Given 10 films that contain phosphorus, we look for one whose ionisation energy equals 5.39 eV within 0.02 eV, calculating candidates one by one with PBEsol+D3(BJ) in GPAW. These calculations start from structures relaxed with PBE.

For each candidate, the band gap from earlier calculations is:

| candidate | crystal structure | film | band gap (eV) |
|---|---|---|---|
| Al5GaAs4P2(010) | Cm | 18.0 Å | 0.9 |
| GaP(110) | zinc blende | 7.8 Å | 1.3 |
| InP(10-10) | wurtzite | 14.6 Å | 0.8 |
| AlIn2As2P(010) | Cm | 6.3 Å | 0.6 |
| GaInP2(100) | Pmn2_1 | 4.0 Å | 2.0 |
| Al3Ga2As3P2(100) | Imm2 | 8.0 Å | 1.2 |
| AlP(11-20) | wurtzite | 15.5 Å | 1.8 |
| Al4GaP5(100) | I-4 | 13.1 Å | 0.8 |
| Al2Ga3As3P2(100) | Imm2 | 4.0 Å | 1.9 |
| In2AsP(11-20) | R3m | 4.3 Å | 1.7 |

Earlier results for films that contain phosphorus show that those with a larger band gap mostly have a higher ionisation energy. This guides the choice of the next candidate.

A first calculation, for Al5GaAs4P2(010), yields an ionisation energy of 5.31 eV. The result is below target, so a larger band gap is called for. GaP(110) has 1.3 eV and comes out at 5.38 eV. This is the required crystal. The search took two runs.